Candidates are taken from 16 crystals that contain tin and calculated one by one with VASP at the mBJ level, until one has a band gap within 0.20 eV of 6.07 eV. Structure relaxation was carried out with PBE prior to the calculations reported here. The candidates and their known mean atomic mass:

```
candidate	structure	mean atomic mass (u)
SrSnB2O6	R-3	32
SnSiO4	P2	35
Mg4SiGe2SnN8	P1	31
Sn3TeSeS	C2	99
BaTiSnPbO6	F-43m	61
Si3SnO8	P-4	28
ZrTiSiSnO8	I-4m2	34
HfCd2SnO6	I4/m	62
Ti2SnPbO6	P4/mmm	52
La2SnPbO6	R-3	70
SrSnF4	P2_1	47
MgCdSn2O6	R3	47
Mg4Hf2SiSnN8	P1	45
GeSn2S3	P-3m1	68
NbGaSn2O6	P4/mmm	50
V2Co2SiSn	P-4m2	61
```

Among crystals that contain tin, a higher mean atomic mass has mostly gone with a smaller band gap in earlier results, and the search uses this.

Candidate 1: La2SnPbO6, result 3.48 eV. Below target. A candidate with a lower mean atomic mass is taken: Mg4Hf2SiSnN8, mean atomic mass = 45 u, giving 3.49 eV. This is too low, so a crystal with a lower mean atomic mass is next: Si3SnO8, with 28 u. It gives 6.03 eV. This is the crystal being searched for, and the search ends.